# Tuning the density of Ba2LaTaO6 (R-3) by biaxial strain in the (0001) plane

This search aimed to find the biaxial strain in the (0001) plane that brings the density of Ba2LaTaO6 (R-3) to 6.673 g/cm³, within 0.010 g/cm³. All runs used PBE in SIESTA 5.4.2. Calculations could be set up at 0, +1, +2 and +3 % and at no other settings.

The search began at +1 %. The result was 6.839 g/cm³. Because stretching a crystal usually lowers its density and the last result was too high, the next setting followed directly: +3 %. Its run gave 6.674 g/cm³. This was within the tolerance, so the search ended after two runs.